My goal was to find, among 16 crystals of space group R3m that contain carbon, one whose density comes to 5.14 g/cm³ within 0.20 g/cm³. I ran PBE calculations in VASP 6.6.1 for one candidate at a time. I already had the mean atomic mass for all of them:

| candidate | mean atomic mass (u) |
|---|---|
| TaSi4C5 | 35.33 |
| ZrMoCN | 53.30 |
| HfVCN | 63.86 |
| TaNb3CO3 | 64.96 |
| Hf2Si3C5 | 50.13 |
| ZrNbCN | 52.54 |
| ZrVCN | 42.05 |
| Si9C | 26.48 |
| Si2Ge3C3 | 38.76 |
| NbWSiC | 79.21 |
| TiVWC | 73.67 |
| HfTi3WC5 | 56.60 |
| Ti3C2 | 33.52 |
| NbSi4C5 | 26.53 |
| ZrTaCN | 74.55 |
| ZrCrCN | 42.31 |

Among crystals of space group R3m that contain carbon, a higher mean atomic mass has mostly gone with a higher density in earlier results. I let that steer which candidate to try. I started with HfTi3WC5, whose density came out at 8.79 g/cm³. The result exceeded the target, and a candidate with a lower mean atomic mass was chosen, Ti3C2 at 33.52 u. This gave 4.57 g/cm³. The last two points, on a straight line, suggest a mean atomic mass of about 36.64 u. Among those left, TaSi4C5 is nearest with 35.33 u. It came out at 5.20 g/cm³. So this is the crystal I was looking for, and I stopped after three runs.